**Tuning the maximum zone-centre phonon frequency without LO shift of GeSnO4 (Cmmm) by strain along [010] under uniaxial stress**

At which strain along [010] under uniaxial stress does the maximum zone-centre phonon frequency without LO shift of GeSnO4 (Cmmm) come to 736.2 cm⁻¹, within 2.0 cm⁻¹? Calculations with PBE in VASP 6.6.1 answer this. Runs are available only at the following settings: -1.5, -0.75, 0, +0.75 and +1.5 %.

The search starts at 0 %, which gives 744.2 cm⁻¹. That is too high. One run does not show which way to go, so a second run follows at -0.75 %. It gives 753.6 cm⁻¹. Drawing a straight line through the last two results puts the target near +0.64 %. The closest setting on offer is +0.75 %, and it gives 735.8 cm⁻¹. That is within the tolerance of the target, so the search ends after three runs in total.